We sought the crystal among 8 crystals with the Heusler structure that contain nickel whose maximum atomic spin moment is 0.7 μB, within 0.1 μB. The maximum atomic spin moment was calculated for one candidate at a time with PBE in VASP.

Earlier calculations provide the density of states near the Fermi level for every candidate. These values are given in the following table.

```
candidate  DOS within 0.2 eV of the Fermi level (states/eV per atom)
VNi2Sb                                                         1.062
MnNi2Ge                                                        0.674
MnGaNi2                                                        0.686
MnNi2Sb                                                        0.580
MnNi2Si                                                        0.682
MnNi2Sn                                                        0.645
TiAl2Ni                                                        1.032
NiRh2Sn                                                        1.286
```

Earlier results for crystals with the Heusler structure that contain nickel show that those with a higher density of states near the Fermi level mostly have a smaller maximum atomic spin moment. This trend guides the choice of candidates. The first candidate was MnGaNi2, with a maximum atomic spin moment of 3.4 μB. To lower the result, the next candidate needed a higher density of states near the Fermi level. NiRh2Sn, with 1.286 states/eV per atom, gave 0.6 μB. It is therefore the crystal that was looked for. The search required two runs.